Finding a target longitudinal speed of sound among crystals that contain chlorine

Among 12 crystals that contain chlorine, the search looks for one with a longitudinal speed of sound of 2.57 km/s (within 0.10 km/s). Each candidate is calculated separately with PET-OMat-S in UPET. The table below lists the mean nearest-neighbour distance of each candidate, taken from earlier calculations.

```
candidate            mean nearest-neighbour distance (Å)
CsRbInAgCl6 (F-43m)                                2.819
Rb2PtCl6 (Fm-3m)                                   2.631
Cs2MoBr3Cl3 (R3m)                                  2.772
Cs2Pb2BrCl5 (Cmmm)                                 3.062
CsRbSnCl6 (F-43m)                                  2.760
Co2PCl (P-4m2)                                     2.218
CsNiCl3 (P6_3/mmc)                                 2.664
RbKLiInCl6 (F-43m)                                 2.766
Ni2PCl (P-4m2)                                     2.210
Cu3BrCl2 (Immm)                                    2.530
LiCl (rock salt)                                   2.572
Cs2NiBrCl5 (I4mm)                                  2.595
```

Among crystals that contain chlorine, earlier results suggest that the longitudinal speed of sound mostly falls as the mean nearest-neighbour distance rises. The search uses this to choose the next candidate.

The search starts with Cu3BrCl2, whose longitudinal speed of sound turns out to be 3.69 km/s. That is above the target. The next candidate therefore has a larger mean nearest-neighbour distance: Cs2MoBr3Cl3, at 2.772 Å, which gives 1.95 km/s. A linear estimate from the last two results places the target near a mean nearest-neighbour distance of 2.686 Å. The closest remaining candidate is CsNiCl3, at 2.664 Å. It gives 2.62 km/s. This crystal fits the search, and no further candidates are needed.